Dependence of the strain normal to the plane of LiAl (Fd-3m) on biaxial strain in the (111) plane

At what biaxial strain in the (111) plane does LiAl (Fd-3m) have a strain normal to the plane of 0.32 %, within 0.05 %? Calculations with MACE-MPA-0 in MACE answer this. The data cover the settings -2, -1, +1 and +2 % and no others.

Starting at -2 % yields 0.46 %. It is known that a crystal that is stretched in a plane usually gets thinner across it. With the current value too high, the next run uses +1 % and yields -0.20 %. On a straight line through the previous two results the target falls at about -1.4 %. Running at -1 %, the nearest setting, gives 0.22 %. The search ends without a match. The target of 0.32 % falls between the results for -2 % and -1 %, two neighbouring settings, and neither is within the tolerance. -1 % is closer, with 0.22 %, and a straight line between the results meets the target at about -1.4 %.